Strain along [100] under uniaxial stress needed for a given volume per atom in HfO2 (Pca2_1)

The question here is at which strain along [100] under uniaxial stress the volume per atom of HfO2 (Pca2_1) reaches 11.48 Å³, within 0.01 Å³. It is answered with PBE calculations in VASP. Calculations for this entry are available only at 0, +1, +2 and +3 %.

At 0 %, the starting point, the calculation yields 11.25 Å³.

So far the result is too low. It is known that stretching a crystal usually gives it more volume, so +1 % is the natural next step, and it gives 11.32 Å³.

A straight line through the last two runs reaches the target at about +3.3 %. The nearest available setting is +3 %, which gives 11.48 Å³.

This meets the target of 11.48 Å³ within the tolerance, and the search is complete.

Below, the same runs are set out one per row, following the order in which they were made.

| strain (%) | volume per atom (Å³) |
|---|---|
| 0 | 11.25 |
| 1 | 11.32 |
| 3 | 11.48 |